## The biaxial strain in the (001) plane that gives Zn6Al3GaO12 (Cm) a chosen minimum direct gap

At which biaxial strain in the (001) plane does the minimum direct gap of Zn6Al3GaO12 (Cm) reach 1.32 eV? A deviation of 0.01 eV is allowed. The runs use PBEsol in VASP. The settings at which a calculation may be performed are restricted to -1, 0, +1 and +2 %.

Start at 0 %. The result is 1.48 eV.

Too high so far. One point cannot show the trend. The next run is at +2 %, and it gives 1.32 eV. The value is close enough to the target. No further runs are needed.